Which of 11 crystals of space group I4/mmm has a maximum zone-centre phonon frequency without LO shift of 211.8 cm⁻¹, within 9.0 cm⁻¹? The maximum zone-centre phonon frequency without LO shift is calculated with PET-OMAD-S in UPET 0.3.1, one candidate at a time. Each candidate's mean atomic mass is already available, as the table shows.

<table>
<tr><th>candidate</th><th>mean atomic mass (u)</th></tr>
<tr><td>LaCd4</td><td>117.71</td></tr>
<tr><td>SrSnBi2</td><td>156.07</td></tr>
<tr><td>Ta2AgRu</td><td>142.71</td></tr>
<tr><td>V4W3</td><td>107.90</td></tr>
<tr><td>Ca2CdH6</td><td>22.07</td></tr>
<tr><td>V2Al</td><td>42.96</td></tr>
<tr><td>CaNi2P2</td><td>43.88</td></tr>
<tr><td>Ba2HfSe4</td><td>109.86</td></tr>
<tr><td>TiAl4Cu</td><td>36.56</td></tr>
<tr><td>Na4AsBr</td><td>41.13</td></tr>
<tr><td>Al3Ag</td><td>47.20</td></tr>
</table>

Earlier results for crystals of space group I4/mmm show that those with a higher mean atomic mass mostly have a lower maximum zone-centre phonon frequency without LO shift. This guides the choice.

Our first choice is Ca2CdH6, and its maximum zone-centre phonon frequency without LO shift is 1351.0 cm⁻¹. Too high. A higher mean atomic mass should help, so the next candidate is SrSnBi2, with a mean atomic mass of 156.07 u. It gives 124.5 cm⁻¹. The linear estimate from the last two results is a mean atomic mass of about 146.53 u. Of the crystals left, Ta2AgRu, at 142.71 u, is nearest, and it gives 206.7 cm⁻¹. Since this result lies within the tolerance, this crystal is the one sought.